For Mg (hcp), we look for the pressure that gives an elastic constant C33 of 74.66 GPa (within 0.70 GPa). Calculations with PET-OMAD-S in UPET 0.3.1 will tell us. The answer must come from the settings we can actually run. Those are 0, 0.5, 1 and 2 GPa, and only those.

Run one, at 0 GPa, gives 67.65 GPa. We started at the extreme setting. The value was too low. So we can only move in one direction, and 0.5 GPa comes next. It gives 71.32 GPa. Draw a straight line through the last two runs. It reaches the target at about 0.96 GPa. The nearest available setting is 1 GPa. It gives 74.95 GPa. That meets the tolerance. No further runs are needed.